## Which of the crystals that contain zinc has the formation energy we want

Take 11 crystals that contain zinc. We're looking for a formation energy of -0.6354 eV/atom, to within 0.0600 eV/atom. We compute one candidate at a time, with MACE-MPA-0 in MACE 0.3.16. Earlier calculations gave the mean nearest-neighbour distance for every candidate. The table lists them.

| candidate | mean nearest-neighbour distance (Å) |
|---|---|
| Zn2SnO3 (P6_3mc) | 2.0524 |
| ZnNi2Cu (Heusler) | 2.4823 |
| Mg2ZnHgO4 (Imm2) | 2.0754 |
| CaZnO2 (Cmmm) | 2.0701 |
| MgZn4CdO6 (P3m1) | 2.0146 |
| ZnCdSi2O6 (R3) | 1.8552 |
| Zn2CdSe3 (Imm2) | 2.5204 |
| ZnGa2SnO6 (P-6m2) | 2.0096 |
| ZnGeSnO4 (Pmma) | 2.0671 |
| Zn5Te2SeS2 (C222_1) | 2.4799 |
| Zn3SiO5 (P4/nmm) | 1.8119 |

Here is a useful trend. Among crystals that contain zinc, when the mean nearest-neighbour distance is larger, the formation energy is mostly higher too. Earlier results show this. We follow it. Start with ZnGa2SnO6. It comes out at -1.5192 eV/atom. The value is too low, so we move to a larger mean nearest-neighbour distance. We take Zn5Te2SeS2 (2.4799 Å) and get -0.6257 eV/atom. Good. This is the crystal we wanted.